**Which of the crystals that contain gallium has the wanted mean nearest-neighbour distance**

Which of 11 crystals that contain gallium has a mean nearest-neighbour distance of 2.5757 Å, within 0.0300 Å? The mean nearest-neighbour distance is calculated with HSE06 in VASP 6.6.1, one candidate at a time.

The mean atomic mass of every candidate is already known and is listed below.

| candidate | structure | mean atomic mass (u) |
|---|---|---|
| AlGaO3 | R3c | 29 |
| Ga3InAs4 | P-43m | 78 |
| GaInTe2 | I4/mcm | 110 |
| GaRu | CsCl type | 85 |
| GaCuO2 | R-3m | 41 |
| Be2GaCuS4 | I-42m | 35 |
| Ga4Te5Se | P1 | 100 |
| Al4GaSb3P2 | Imm2 | 60 |
| GaInAg2S4 | I-42m | 66 |
| Li2AlGaSe4 | I-4 | 53 |
| AlGa2InAs4 | Amm2 | 73 |

For crystals that contain gallium, earlier results show that mean atomic mass and mean nearest-neighbour distance mostly rise together: a higher mean atomic mass usually means a larger mean nearest-neighbour distance. The choice follows from this.

The first candidate is GaInAg2S4, with a mean nearest-neighbour distance of 2.3877 Å.

Since the value is too low, we choose GaRu, whose mean atomic mass is higher, at 85 u. Its result is 2.5935 Å.

Since this result lies within the tolerance, this crystal is the one sought.